This entry follows a search among 11 crystals that contain strontium for a density of states near the Fermi level of 0.349 states/eV per atom, to within 0.030 states/eV per atom. Each candidate was calculated in turn with SCAN in VASP.

Earlier calculations give the following values of mean nearest-neighbour distance for the candidates.

```
candidate,mean nearest-neighbour distance (Å)
BaSrZrNbO6 (F-43m),2.2205
SrPb3 (Cu3Au type),3.5244
SrPd2Ge2 (I4/mmm),2.6737
SrAgO2 (P4/mmm),2.2432
K3Sr (Cu3Au type),4.6183
SrNi2As2 (I4/mmm),2.5180
Sr3ZnO (Pm-3m),2.7865
SrSi2Pb2 (P-3m1),2.9155
BaSrTiNbO6 (F-43m),2.1671
SrMg2InSn (I4mm),3.0060
Rb3Sr (Cu3Au type),4.8539
```

Among crystals that contain strontium, a larger mean nearest-neighbour distance has mostly gone with a higher density of states near the Fermi level in earlier results, and the search uses this.

The first candidate is Rb3Sr, whose density of states near the Fermi level comes out at 1.056 states/eV per atom. Above the target, so the search turns to a smaller mean nearest-neighbour distance. For SrSi2Pb2, with a mean nearest-neighbour distance of 2.9155 Å, the result is 0.213 states/eV per atom. Drawing a straight line through the two most recent results gives a mean nearest-neighbour distance of roughly 3.2282 Å. Among those left, SrMg2InSn (3.0060 Å) is nearest, and its result is 0.249 states/eV per atom. The value falls short, which points to a crystal with a larger mean nearest-neighbour distance. Next is SrPb3 (3.5244 Å), giving 0.331 states/eV per atom. So this is the crystal we were after, and no further candidates need checking.